The longitudinal speed of sound is to be 4.728 km/s, within 0.100 km/s, for one of 15 crystals that contain gallium. Candidates are calculated singly with PET-MAD-S 1.6, using UPET 0.3.1. Each candidate's mean atomic mass is already available and is listed here.

```
candidate           mean atomic mass (u)
GaAlP2 (P3m1)                         40
La3GaIn2Pt3 (Amm2)                   145
Al5Ga3Sb4As4 (Cm)                     71
GaIn3P4 (Cm)                          67
Al5GaP6 (P31m)                        33
Al3GaP4 (P-43m)                       34
GaIn2Sb3 (Imm2)                      111
Ga7AsP6 (R3m)                         53
Ga4In4Sb7As (Pm)                     104
GaAlAs2 (Pmn2_1)                      62
GaIn3Sb2P2 (Fmm2)                     90
Al3GaSb3P (Cm)                        68
Ga2In2SbAs3 (Pmm2)                    89
Al2Ga2SbAsP2 (Pm)                     57
AlGa4As2P3 (R3m)                      55
```

Among crystals that contain gallium, a higher mean atomic mass has mostly gone with a lower longitudinal speed of sound in earlier results, and we use this to choose. We begin with GaAlAs2, which gives 5.192 km/s. Since the value exceeds the target, we choose a higher mean atomic mass: Al3GaSb3P (68 u), which gives 4.814 km/s. This is the crystal we were looking for, so the search ends here.